Among 10 crystals that contain mercury, we want one with a density of 12.246 g/cm³, give or take 0.200 g/cm³. The calculations use PBE+D4 in CP2K 2026.2 and treat one candidate per run.

To guide the choice, here is the mean atomic mass of every candidate, known before the search.

```
candidate          mean atomic mass (u)
ZnHg3 (I4/mmm)                    166.8
HgO (Imm2)                        108.3
Hg2PBr (R3m)                      128.0
CdHgS2 (P-4m2)                     94.3
Hg2TeSe (P-4m2)                   151.9
ZnHg3 (Fm-3m)                     166.8
Mg3ZnHg2S6 (P3m1)                  61.0
HgAs2O6 (P-31m)                    49.6
Sr2Hg2TeC (P-6)                   119.3
CdHgTeS (Pmm2)                    118.2
```

Among crystals that contain mercury, a higher mean atomic mass has mostly gone with a higher density in earlier results, and the search uses this to choose the next candidate. Our first calculation, for CdHgS2, gives a density of 6.086 g/cm³. That is too low, so the next candidate has a higher mean atomic mass: ZnHg3 (Fm-3m), with 166.8 u. It gives 12.155 g/cm³. Since this matches 12.246 g/cm³ within the tolerance, the search ends with this crystal.